To find the share of Sb replaced by Bi that brings the density of Sb (bcc) to 10.65 g/cm³ (tolerance 0.20 g/cm³), we ran a series of PBEsol calculations in GPAW. Only the settings 0, 25, 50, 75 and 100 % are accessible in the present set of runs.

Our initial setting of 0 % gives 7.81 g/cm³. 25 % was tried next, because the first run, made at the end of the range of settings, gave a value that was too low and left candidates on one side only. It gave 8.84 g/cm³. Linear estimation from the last two results places the target near 69 %, so we ran 75 %, which yields 10.72 g/cm³. Since this result is within the tolerance, no further runs were needed. In total, the search took three runs.